Calculations with PET-MAD-S 1.6 in UPET 0.3.1 are used to find the biaxial strain in the (001) plane at which TaNbAl6 (C2/m) has a volume per atom of 16.07 Å³, within 0.06 Å³. Runs are restricted to 0, +1.2, +2.4 and +3.6 %.

A first run is made at +3.6 % and gives 16.51 Å³. The value obtained so far is too high. Since stretching a crystal usually gives it more volume, +1.2 % was run next, and 15.96 Å³ was obtained. The target is enclosed by the runs at +1.2 % and +3.6 %, so +2.4 % is calculated next and gives 16.24 Å³. Between the adjacent settings +1.2 % and +2.4 % the result passes 16.07 Å³, but neither run is within the tolerance. The search therefore ends with no setting found. 15.96 Å³, for +1.2 %, is the closest value, and a straight line between the two results reaches 16.07 Å³ at about +1.7 %.

A complete list of the runs, in the order in which they were carried out, is given below.

\begin{tabular}{lr}
\hline
strain (\%) & volume per atom (Å³) \\
\hline
3.6 & 16.51 \\
1.2 & 15.96 \\
2.4 & 16.24 \\
\hline
\end{tabular}